This search looked for a crystal among 9 crystals that contain bismuth with a volume per atom of 34.08 Å³, within 0.40 Å³. The volume per atom was computed one candidate at a time, with PBE+D3(BJ) in SIESTA. The table below gives the mean atomic mass of every candidate, which was known before the search.

```
candidate           mean atomic mass (u)
Bi2Se3 (Pnma)                     130.97
K2Mg2BiSb (P4mm)                   76.26
Mg2BiCl (R3m)                      73.26
Bi2S3 (Pnma)                      102.83
Ba2NaLiBi2 (P-62m)                120.42
Rb2Mg2BiSb (P4mm)                  91.71
Cs2AgBiI6 (Fm-3m)                 134.41
Cs2AgBiBr6 (Fm-3m)                106.21
Bi2Sb2Te5S (C2/m)                 133.15
```

For crystals that contain bismuth, earlier results had shown that a higher mean atomic mass mostly went with a larger volume per atom. The next candidate was chosen with this in mind.

For the first candidate, Cs2AgBiI6, the volume per atom was 44.49 Å³.

The value was too high. The next candidate therefore had a lower mean atomic mass: Bi2S3, with 102.83 u, which gave 24.69 Å³.

The last two results, joined by a straight line, pointed to a mean atomic mass of about 117.81 u. The next candidate was therefore Ba2NaLiBi2, with 120.42 u, and it gave 34.28 Å³.

Since this was close enough to 34.08 Å³, this crystal was the one looked for and the search ended after three runs.